Finding the strain along [0001] under uniaxial stress that gives WMoS4 (P-6m2) its target band gap

We want the strain along [0001] under uniaxial stress at which the band gap of WMoS4 (P-6m2) comes to 0.73 eV, give or take 0.01 eV. Calculations with LDA in Elk should tell us. We did not relax the structures in this step. That had already been done with PBE+D3(BJ). The choice is restricted to the settings we can actually run, which are 0, +1.2, +2.4 and +3.6 %.

Starting point: +3.6 %, which gives 0.93 eV. Run one was already at the end of the range, and the value was too high. That leaves one direction to go, so the next run used +2.4 %. Result: 0.86 eV.

From the last two runs, a linear estimate lands at about +0.2 %. The closest setting we can use is 0 %. Result: 0.73 eV. The search ends here, since this is within the tolerance. Total: three runs.